Among 15 point defects in crystals that contain phosphorus, a crystal with a change in volume per atom of −3.7 % ± 0.2 % is sought. Candidates are calculated one by one with r2SCAN+rVV10 in the unnamed plane-wave code.

Table: distance to the site's neighbours of the candidates, from earlier calculations.

| candidate | crystal structure | defect | mean distance to neighbours (Å) |
|---|---|---|---|
| Ga2InP3 | I-4m2 | Pb-doped, cell of 30 atoms | 2.670 |
| Al2Ga2As3P | R3m | Zn-doped, cell of 32 atoms | 2.406 |
| Ga3B4P7 | I-4m2 | 16.7% Ge | 2.301 |
| MoP | WC type | Fe-doped, cell of 36 atoms | 2.410 |
| Sc2BiP | P6_3/mmc | Sb-doped, cell of 32 atoms | 2.945 |
| Al4Ga2P3N3 | P3m1 | Sn-doped, cell of 48 atoms | 2.489 |
| AlInP2 | P-4m2 | Pb-doped, cell of 32 atoms | 2.687 |
| AlB2PN2 | Cm | 12.5% O | 1.422 |
| AlBPN | P-6m2 | Ti-doped, cell of 36 atoms | 1.886 |
| AlBP2 | C2/m | C-doped, cell of 48 atoms | 1.849 |
| Al4CdP4Se | R3m | Sb-doped, cell of 40 atoms | 2.687 |
| CdGeP2 | I-42d | Co-doped, cell of 32 atoms | 2.166 |
| Ga3InP4 | Amm2 | Mg-doped, cell of 32 atoms | 2.454 |
| Ga3In4AsP6 | Cm | Ge-doped, cell of 28 atoms | 2.512 |
| BP | R3m | Si-doped, cell of 50 atoms | 1.920 |

Earlier results for point defects in crystals that contain phosphorus show that those with a larger distance to the site's neighbours mostly have a larger change in volume per atom. This guides the choice of candidates. The first candidate is Sn-doped Al4Ga2P3N3. Its change in volume per atom comes out as 1.3 %. Since the result exceeds the target, the search turns to C-doped AlBP2, whose distance to the site's neighbours is smaller, at 1.849 Å. Its result is −2.5 %. The value is above the target. The next candidate, AlB2PN2 with 12.5% O, has a smaller distance to the site's neighbours (1.422 Å) and gives −3.8 %. This meets the target within the tolerance, and the search among the crystals ends here.